At which biaxial strain in the (001) plane does the in-plane stress of VS2 (Pa-3) reach -1.953 GPa, within 0.400 GPa? Calculations with CHGNet 0.3.0 in the chgnet package can answer this. Runs were possible at a fixed set of settings only. These were -2, -1, +1 and +2 %.

The search begins at +1 %, with a result of 1.951 GPa. The search tries -1 % next and gets -2.175 GPa. The reason for this choice is simple. The value was too high, and more stretching needs more tensile stress.

That is within the tolerance, and the search ends. Between the runs, interpolation places the exact target of -1.953 GPa at around -0.89 %.